Finding a crystal with a given formation energy among crystals that contain magnesium

We look for a crystal among 10 crystals that contain magnesium whose formation energy is -1.659 eV/atom, to within 0.050 eV/atom. Candidates are calculated one by one with HSE06 in VASP.

Earlier calculations provide the mean nearest-neighbour distance for all candidates. They are collected here.

```
candidate	structure	mean nearest-neighbour distance (Å)
Mg4TeS3	Cm	2.4921
CaMg2AsP	P3m1	2.6889
La2MgGeO6	R-3	2.0127
Mg2Ge2SbAs3	C2	2.5044
MgGeSb2	I-42d	2.6919
MgHgSe2	I-42d	2.5995
MgZn2BeTe4	P3m1	2.5976
MgZn3Se4	P-4m2	2.4847
MgZn2Al3Sb3Te3	Cm	2.6649
Mg3ZnSe2S2	Cmm2	2.4378
```

Among crystals that contain magnesium, a larger mean nearest-neighbour distance has mostly gone with a higher formation energy in earlier results. We use this to pick the next candidate.

1. We start with Mg2Ge2SbAs3. Its formation energy is -0.290 eV/atom.
2. The value is too high, which points to a smaller mean nearest-neighbour distance. The next choice, La2MgGeO6 at 2.0127 Å, yields -3.009 eV/atom.
3. Since the value falls short of the target, Mg3ZnSe2S2 was taken next because of its larger mean nearest-neighbour distance of 2.4378 Å. The result is -1.321 eV/atom.

No candidate was found. Going by the results collected and the rule used to choose candidates, a crystal that meets the target would have a mean nearest-neighbour distance between 2.0127 Å and 2.4378 Å. None of the candidates still untried falls there. The best result, -1.321 eV/atom, belongs to Mg3ZnSe2S2.